Matching a wanted strain normal to the plane for Ti4Pb2O9F2 (C2/m) by adjusting the biaxial strain in the (010) plane

For Ti4Pb2O9F2 (C2/m), which biaxial strain in the (010) plane brings the strain normal to the plane to 0.749 %, within 0.100 %? Each trial is a PBEsol calculation in GPAW 26.7.0. The available settings are -2, -1, +1 and +2 %. There are no runs at any other setting.

First run, at +1 %: -0.702 %. The value so far is too low. Since a crystal that is stretched in a plane usually gets thinner across it, the next setting to try is -2 %, on the side that this points to. It gives 1.425 %. Draw a straight line through the last two points: it hits the target near -1.0 %. We take -1 %, the closest setting, and get 0.720 %. Inside the tolerance. The search finishes after three runs.